Target: a minimum direct gap of 1.323 eV ± 0.100 eV, among 15 crystals of two elements. Each minimum direct gap is calculated individually with PBE+rVV10L in VASP. The volume per atom of each candidate is known from earlier calculations:

```
candidate    structure  volume per atom (Å³)
SnS2         CdI2 type                  23.6
Bi2Te3            R-3m                  34.8
SiC               P3m1                  10.5
HfO2          fluorite                  10.8
BP         zinc blende                  11.7
BN               P-6m2                   9.2
GaN        zinc blende                  11.7
SiC           wurtzite                  10.5
Mg3P2            Pn-3m                  21.7
WTe2          P6_3/mmc                  25.5
SiGe              Ama2                  21.7
Ge3N4            I-43d                  11.5
GaAs       zinc blende                  23.4
CdSe          wurtzite                  29.3
WS2                R3m                  18.3
```

Previous results for crystals of two elements show volume per atom and minimum direct gap moving in opposite directions in most cases, with a larger volume per atom usually paired with a smaller minimum direct gap. This guides the selection.

The search begins with SnS2, whose minimum direct gap is 1.818 eV.

Since the value is too high, we choose CdSe, whose volume per atom is larger at 29.3 Å³. The result is 0.509 eV.

From a linear estimate, the target lies at a volume per atom of about 25.8 Å³. Among the candidates left, WTe2 is closest with 25.5 Å³, giving 1.015 eV.

No untried candidate has a volume per atom between 23.6 Å³ and 25.5 Å³, which is where the results and the search rule place the wanted crystal. The search therefore stops after three runs. Of all results, the one for WTe2 came closest, at 1.015 eV.